Finding the strain along [001] under uniaxial stress that gives InAg9AuSn (P4mm) a target transverse strain

Which strain along [001] under uniaxial stress brings the transverse strain of InAg9AuSn (P4mm) to 0.951 %, within 0.090 %? The answer is sought with PBE in SIESTA. Calculations are available only at the following settings: -2, -1, +1 and +2 %.

We start at +1 % and obtain -0.406 %. So far the result is too low. It is known that a crystal that is stretched in one direction usually shrinks across it. The search therefore continues with -1 % and obtains 0.495 %. From the last two runs, a linear estimate gives about -2.0 %. The closest available setting, -2 %, yields 0.901 %. This lies within the tolerance of the target, so the search ends after three runs.